## Selecting from crystals of the CsCl type by lattice parameter a

Among 9 crystals of the CsCl type, one with a lattice parameter a of 3.430 Å, within 0.030 Å, is sought. Candidates are calculated one at a time with RPBE in GPAW.

The table gives the mean atomic mass, already known, for every candidate.

| candidate | mean atomic mass (u) |
|---|---|
| NaCl | 29.2 |
| SnS | 75.4 |
| AlRu | 64.0 |
| CuO | 39.8 |
| AlO | 21.5 |
| GaF | 44.4 |
| TiNi | 53.3 |
| InPd | 110.6 |
| YHg | 144.7 |

Among crystals of the CsCl type, a higher mean atomic mass mostly goes with a larger lattice parameter a, according to earlier results. The choice of candidate follows this. The first calculation, for AlO, gives 2.792 Å. Too low, so the search moves to a higher mean atomic mass. SnS, at 75.4 u, gives 3.586 Å. A linear estimate puts the target near a mean atomic mass of 64.8 u, so AlRu, the nearest remaining at 64.0 u, comes next. The result is 3.024 Å. After three runs, the search ends without a match. The results and the search rule point to a mean atomic mass between 64.0 u and 75.4 u, and none of the remaining untried candidates lies in that range. The closest was SnS, with 3.586 Å.